### Finding the biaxial strain in the (0001) plane that gives AlN (wurtzite) a desired minimum direct gap

To find out which biaxial strain in the (0001) plane gives AlN (wurtzite) a minimum direct gap of 4.30 eV, within 0.02 eV, we carry out a series of PBE calculations in Elk. All structures were first relaxed with PBEsol and then used as they were. Calculations are available only at the following settings: -0.5, 0, +0.5 and +1 %.

The search opens with a run at +1 %, which gives 3.98 eV. The opening run was placed at the edge of the range of settings. Its result fell short of the target, which leaves only the settings on one side to explore. Moving to 0 % gives 4.19 eV. Drawing a straight line through the two most recent results, the target lies at roughly -0.52 %. At the nearest setting, -0.5 %, the result is 4.29 eV. This is within the tolerance, so the search ends here after three runs.